The question addressed here is what thickness of a film with (100) faces gives SiGeN2O (P2_1) a band gap of 2.97 eV, allowing a deviation of 0.01 eV. It is answered by calculations with revPBE in SIESTA. The crystal structures used here had previously been relaxed with PBE. The available settings are limited to 4.8, 9.7, 14.5 and 19.3 Å.

At 19.3 Å, the initial calculation yields 3.01 eV. The value from the first run, taken at an end of the range, was too high. Since the search cannot go further in that direction, it proceeds to 9.7 Å, where the value is 2.85 eV. With the target bracketed by 9.7 Å and 19.3 Å, a run at 14.5 Å, between the two, gives 2.97 eV. As this lies within the tolerance around the target value, 2.97 eV, the search stops here after three runs.